Search for the pressure that gives AlSb (zinc blende) a target density

The question is at which pressure the density of AlSb (zinc blende) reaches 4.39 g/cm³, within 0.01 g/cm³. Calculations with PBEsol in GPAW answer it. Calculations can be performed at 0, 0.5, 1 and 2 GPa and at no other setting.

The first run is made at 0 GPa. It gives 4.24 g/cm³.

The last result was too low. It follows from physics that pressure raises the density. The search accordingly proceeds to 1 GPa. The run gives 4.32 g/cm³.

Drawing a straight line through the last two runs puts the target at about 1.87 GPa. The run is made at 2 GPa, as close as possible. It gives 4.39 g/cm³.

This value is within the tolerance around the target of 4.39 g/cm³. The search is complete after three runs.